Which of 9 crystals of four elements has an effective hole mass of 0.91 mₑ, to within 0.03 mₑ? The effective hole mass is calculated with PBEsol in VASP 6.6.1, one candidate at a time.

From earlier calculations, the candidates have the following values of minimum direct gap.

| candidate | minimum direct gap (eV) |
|---|---|
| AlGaIn2Se6 (P1) | 0.772 |
| AlGa7As5P3 (Cm) | 0.909 |
| Na2LiAlH6 (Fm-3m) | 2.626 |
| Zn2SiGeP4 (Pc) | 1.241 |
| Zn4PbSeS4 (R3m) | 1.243 |
| HfTiPb3O7 (I4mm) | 1.636 |
| HgSn2C3N6 (C2/m) | 1.629 |
| LuIn2BiO6 (P-3m1) | 1.901 |
| AlB2Sb2As (P3m1) | 1.207 |

Earlier results suggest a rule for crystals of four elements. Those with a larger minimum direct gap mostly show a larger effective hole mass, and the next candidate is picked accordingly.

The search starts with Zn4PbSeS4, whose effective hole mass comes out at 0.45 mₑ.

That is too low, so next comes a crystal with a larger minimum direct gap: HfTiPb3O7, at 1.636 eV. It gives 0.62 mₑ.

Below the target, so the search moves to a larger minimum direct gap. LuIn2BiO6, with 1.901 eV, gives 1.59 mₑ.

The search ended without a match. The results so far and the rule guiding the search put the minimum direct gap of the wanted crystal between 1.636 eV and 1.901 eV. No untried candidate falls in that range. The closest result was that of HfTiPb3O7, at 0.62 mₑ.